**Which of the crystals that contain niobium has the formation energy we want?**

I look among 12 crystals that contain niobium for one with a formation energy of -0.5352 eV/atom, within 0.1000 eV/atom. Each candidate is calculated separately with SevenNet-l3i5 in SevenNet 0.13.0.

The mean atomic mass is known for all candidates. The table below shows it.

```
candidate            mean atomic mass (u)
TiNb2CN2 (P-6m2)                    45.62
TaNbN2 (Ama2)                       75.47
Li2NbSbO6 (R-3)                     32.45
NbCo3 (Cu3Au type)                  67.43
NbCd (Pmma)                        102.66
K2TaNbO6 (Pmm2)                     44.80
NbAlRu2 (P4/mmm)                    80.51
Hf2NbAlO8 (I-4)                     50.41
Nb3VCN3 (P3m1)                      47.96
LiZrNbAg (Pmm2)                     74.73
Li2Nb2PbO7 (I4/mmm)                 43.24
NbW2C3 (Cm)                         82.77
```

Among crystals that contain niobium, earlier results show that a higher mean atomic mass mostly comes with a higher formation energy. So I use the mean atomic mass to decide which candidate to try.

The first candidate is Li2Nb2PbO7, and its formation energy comes out as -2.2440 eV/atom. Since the value is too low, I move to TaNbN2, whose mean atomic mass is higher at 75.47 u. The result is -1.1529 eV/atom. This is too low, so I take a crystal with a higher mean atomic mass next: NbW2C3, whose mean atomic mass is 82.77 u. It gives -0.1620 eV/atom. I draw a straight line through the last two points and read off a mean atomic mass of about 80.02 u. Among those left, NbAlRu2 (80.51 u) is nearest, and I get -0.5398 eV/atom. This is the crystal I was after, which ends the search.